### Target longitudinal speed of sound: candidates among crystals of space group Imm2

Among 10 crystals of space group Imm2, we look for a longitudinal speed of sound of 7.76 km/s within 0.10 km/s, calculating one candidate after another with MACE-MPA-0 in MACE.

The table lists the mean nearest-neighbour distance for each candidate, taken from earlier calculations.

| candidate | mean nearest-neighbour distance (Å) |
|---|---|
| Ga2B3P5 | 2.064 |
| AlB4AsP4 | 2.019 |
| GeSn3C2 | 2.288 |
| MnCrS2 | 2.492 |
| Si2GeSnO8 | 1.815 |
| Al2CoPt | 2.517 |
| MgZnCdO3 | 2.040 |
| NiCuRu | 2.578 |
| Ge2SeS3 | 2.448 |
| HfTiNbN3 | 2.177 |

Earlier results for crystals of space group Imm2 show that those with a larger mean nearest-neighbour distance mostly have a lower longitudinal speed of sound. This guides the choice of candidates.

The calculation for GeSn3C2, the first candidate, yields a longitudinal speed of sound of 4.70 km/s. Too low. The next choice is Si2GeSnO8, whose mean nearest-neighbour distance of 1.815 Å is smaller, and its result is 8.60 km/s. This is too high, so the next candidate has a larger mean nearest-neighbour distance: AlB4AsP4, with 2.019 Å. It gives 7.71 km/s. With this, the crystal that was looked for is found.